The question for this entry: which of 13 crystals that contain tantalum has an elastic constant C33 of 330.4 GPa, within 20.0 GPa? We calculate the elastic constant C33 with PET-OMat-S in UPET, one candidate at a time. The following table collects the mean nearest-neighbour distance of the candidates from earlier calculations.

```
candidate            mean nearest-neighbour distance (Å)
TaMnP (P4/nmm)                                    2.4277
Ta2Nb2VN5 (P-6m2)                                 2.1995
Hf3Ta2Si (P6_3/mmc)                               2.6500
Sr2TaVO6 (P4/mmm)                                 2.1579
HfTaWC3 (I4mm)                                    2.2149
Ta2NbC3 (P-6)                                     2.1474
TaRh (P4/nmm)                                     2.6344
TaAl2Pt (I4/mmm)                                  2.8213
Ta2B (CdI2 type)                                  2.2614
TaVCN (P-6)                                       2.0355
Ta4V6GaSi (P-3m1)                                 2.5932
Ti2Ta2Co5Ni (P4mm)                                2.5629
TaWCN (P-6)                                       2.0813
```

Earlier results tell us that for crystals that contain tantalum, the elastic constant C33 is mostly lower when the mean nearest-neighbour distance is larger. That guides the choice here.

We start with HfTaWC3, which gives 617.0 GPa. Too high. The next candidate is Ta4V6GaSi, with a larger mean nearest-neighbour distance of 2.5932 Å, and it gives 311.8 GPa. The result lies within the tolerance, so this crystal is the one we wanted.